The aim is to find the strain along [100] under uniaxial stress that gives Sr2Li2TeC (Pmn2_1) a minimum direct gap of 0.57 eV, within 0.01 eV. This is worked out with a series of calculations using PBEsol in GPAW. The possible settings are -1.6, -0.8, 0, +0.8 and +1.6 %. Runs at other values are not an option.

At +1.6 %, the first calculation comes out at 0.65 eV. The opening run sat at one end of the range of settings, and its value was too high. With only one direction left to explore, we move to 0 %, which produces 0.59 eV.

The last two runs, joined by a straight line, reach the target at roughly -0.53 %. So the next run is at -0.8 %, the nearest setting available, giving 0.53 eV. No setting hits the target. The target of 0.57 eV lies between the results for -0.8 % and 0 %, two neighbouring settings, yet neither comes within the tolerance. The closest is 0 %, at 0.59 eV. A straight line between the two results would reach the target at about -0.27 %.